Our target is a bulk modulus of 175.1 GPa, with a tolerance of 5.0 GPa, somewhere among 10 crystals of space group Pm. We calculate the candidates one by one with MACE-MPA-0 in MACE 0.3.16. Earlier calculations have already provided the volume per atom of these candidates. They are listed here.

<table>
<tr><th>candidate</th><th>volume per atom (Å³)</th></tr>
<tr><td>Co2NiPtSi4</td><td>12.668</td></tr>
<tr><td>Ni6PdPtSi8</td><td>12.848</td></tr>
<tr><td>Sb3As5Te6</td><td>28.777</td></tr>
<tr><td>Mg4TeS3</td><td>25.827</td></tr>
<tr><td>AlSb3As2P2</td><td>24.532</td></tr>
<tr><td>ZrTi3Al3Ga</td><td>16.773</td></tr>
<tr><td>Ba2Sc4ZrNbO12</td><td>12.978</td></tr>
<tr><td>Ni7IrSi6Ge2</td><td>12.809</td></tr>
<tr><td>YAlGa2As4</td><td>26.083</td></tr>
<tr><td>Mg3Hg5O8</td><td>15.815</td></tr>
</table>

Earlier results for crystals of space group Pm show that those with a larger volume per atom mostly have a lower bulk modulus. This guides which candidate to try next.

The search begins with Mg4TeS3, whose bulk modulus is 47.2 GPa. Too low, so we choose a smaller volume per atom. The next candidate is Co2NiPtSi4 (12.668 Å³), which gives 182.0 GPa. A linear estimate based on the last two results points to a volume per atom of about 13.342 Å³. The nearest candidate still available is Ba2Sc4ZrNbO12, with 12.978 Å³. It gives 144.8 GPa. Since the value is too low, we pick Ni7IrSi6Ge2, whose volume per atom is smaller at 12.809 Å³. The calculation gives 158.8 GPa. The search ends here without a match. Judging from the results so far and the rule that guided the search, the crystal we want should have a volume per atom between 12.668 Å³ and 12.809 Å³, but none of the untried candidates falls in that range. The closest result was that of Co2NiPtSi4, at 182.0 GPa.